### Selection of a crystal by surface energy from films with (11-20) faces

This search runs through 14 films with (11-20) faces one at a time, calculating the surface energy with PET-OMat-S+D3(BJ) in UPET 0.3.1, until one gives 1.9 J/m² within 0.1 J/m². Each candidate has a mean nearest-neighbour distance from earlier calculations. These are listed below.

| candidate | crystal structure | film | mean nearest-neighbour distance (Å) |
|---|---|---|---|
| Ga3SbAs2(11-20) | P3m1 | 6.3 Å | 2.50 |
| CdTe(11-20) | wurtzite | 11.6 Å | 2.80 |
| RbKCl2(11-20) | R-3m | 9.0 Å | 3.11 |
| ZnBe3Te2S2(11-20) | R3m | 7.7 Å | 2.20 |
| MgCdSe2(11-20) | P3m1 | 4.3 Å | 2.54 |
| ZnHgS2(11-20) | P3m1 | 3.9 Å | 2.32 |
| Al2Ga3P5(11-20) | R3m | 7.8 Å | 2.34 |
| Al2InN3(11-20) | P3m1 | 8.1 Å | 1.89 |
| Zn3CdS4(11-20) | P3m1 | 7.8 Å | 2.31 |
| Zn2TeSe(11-20) | R3m | 4.1 Å | 2.45 |
| ZrRuN2(11-20) | R-3m | 5.0 Å | 2.12 |
| AlN(11-20) | wurtzite | 7.8 Å | 1.84 |
| LaLuO3(11-20) | P3m1 | 3.7 Å | 2.14 |
| SrSb2O6(11-20) | P-31m | 10.7 Å | 2.03 |

The choice of the next candidate follows a trend from earlier results for films with (11-20) faces: where the mean nearest-neighbour distance is larger, the surface energy is mostly lower.

1. The first candidate is CdTe(11-20). Its surface energy comes out as 0.3 J/m².
2. Below target, so the next candidate is ZnBe3Te2S2(11-20), with a smaller mean nearest-neighbour distance of 2.20 Å. It gives 0.6 J/m².
3. Since the value is below the target, the search moves to a smaller mean nearest-neighbour distance. AlN(11-20), at 1.84 Å, yields 2.7 J/m².
4. By a linear estimate, the target corresponds to a mean nearest-neighbour distance of about 1.98 Å. Among the remaining crystals, SrSb2O6(11-20) at 2.03 Å is closest. It gives 1.4 J/m².
5. The last two results define a straight line that reaches the target at a mean nearest-neighbour distance of about 1.96 Å. The next candidate, Al2InN3(11-20) (1.89 Å), gives 1.9 J/m².

The crystal meets the criterion, so no further candidate is needed. Total: five runs.